**Tuning the mean nearest-neighbour distance of Mg3ZnO4 (P4/mmm) by strain along [001] under uniaxial stress**

Goal: find the strain along [001] under uniaxial stress at which Mg3ZnO4 (P4/mmm) has a mean nearest-neighbour distance of 2.1051 Å, within 0.0050 Å. We use PET-OMAD-S calculations in UPET. The data set covers -4.5, -3, -1.5 and 0 % and no other settings.

The first run, at −4.5 %, gives 2.0119 Å. The value so far is too low. Since stretching a crystal usually moves its atoms apart, the next run uses −3 %. It gives 2.0434 Å. A linear estimate from the last two runs gives about −0.1 %. We run at the nearest setting, 0 %, and get 2.1046 Å. This matches the target of 2.1051 Å within the tolerance. The search stops after three runs.

The following table gives every run in order.

| strain (%) | mean nearest-neighbour distance (Å) |
|---|---|
| −4.5 | 2.0119 |
| −3 | 2.0434 |
| 0 | 2.1046 |